Task: find the share of Si replaced by Sn at which Mg2Si (antifluorite) has a volume per atom of 23.6 Å³, give or take 0.2 Å³. Each run uses PBE in GPAW. Calculations can be run at 0, 25, 50, 75 and 100 %, and at no other setting.

We start at 100 %. The result is 26.2 Å³.

Starting at an extreme setting gave a value that was too high. Only one direction is now open. The next run uses 75 % and returns 25.0 Å³.

From the last two runs, a linear estimate gives roughly 46 %. The closest setting we can use is 50 %. There the value is 23.7 Å³.

The result falls within the tolerance. No further runs are needed.

All of these runs are collected in the following table. They appear in the order they were carried out.

```json
[
  {"share replaced (%)": 100, "volume per atom (Å³)": 26.2},
  {"share replaced (%)": 75, "volume per atom (Å³)": 25.0},
  {"share replaced (%)": 50, "volume per atom (Å³)": 23.7}
]
```